The target is a mean nearest-neighbour distance of 2.1650 Å, within 0.0400 Å. The candidates are 15 crystals that contain vanadium. Each run uses rVV10 in the unnamed code on one candidate.

The mean atomic mass is known for all candidates. The table lists it.

\begin{tabular}{lr}
\hline
candidate & mean atomic mass (u) \\
\hline
VTeS (P3m1) & 70 \\
V2O5 (P2\_1/m) & 26 \\
VMo3Te2S6 (Pm) & 66 \\
ZrTi2VSe8 (P-3m1) & 72 \\
VMoCl6 (P-31m) & 45 \\
VNiP2S6 (C2) & 36 \\
VW3Se2S6 (P3m1) & 79 \\
VCuH4O4 (P-1) & 18 \\
VSnSe4 (P2/m) & 81 \\
VGe2PS5 (P3m1) & 43 \\
VGe2SbTe5 (P3m1) & 106 \\
VClO (Pmmn) & 34 \\
VCr2Te4Se2 (C2/m) & 91 \\
VSnS4 (C2/m) & 50 \\
Hf3VS8 (P-3m1) & 70 \\
\hline
\end{tabular}

The choice of candidates is guided by earlier results. For crystals that contain vanadium, those with a higher mean atomic mass mostly have a larger mean nearest-neighbour distance.

A first calculation for VSnSe4 yields a mean nearest-neighbour distance of 2.5841 Å. The result is too high. So the search turns to a lower mean atomic mass. The choice is VSnS4, at 50 u. Its result is 2.4426 Å. This result is too high. A crystal with a lower mean atomic mass is therefore next. This is VClO, with a mean atomic mass of 34 u. It gives 2.0952 Å. A straight line through the last two results puts the target at a mean atomic mass of about 37 u. Among the remaining candidates, VNiP2S6 comes nearest, at 36 u. It gives 2.1621 Å. This value is close enough to the target. No further crystal is checked.